At which biaxial strain in the (110) plane does Ti2Al3RhRu4 (P4mm) have a density of 8.55 g/cm³, to within 0.01 g/cm³? We address this with PET-OMAD-S calculations in UPET 0.3.1. Only the settings -2.25, -1.5, -0.75 and 0 % were available for the runs.

We begin at 0 %. The result is 8.38 g/cm³. The result so far is too low. It is known that stretching a crystal usually lowers its density. The next run therefore uses -0.75 %. It gives 8.46 g/cm³. A straight line through the last two runs reaches the target at about -1.59 %. The nearest available setting is -1.5 %. It gives 8.55 g/cm³. The tolerance is met, and the search stops after three runs.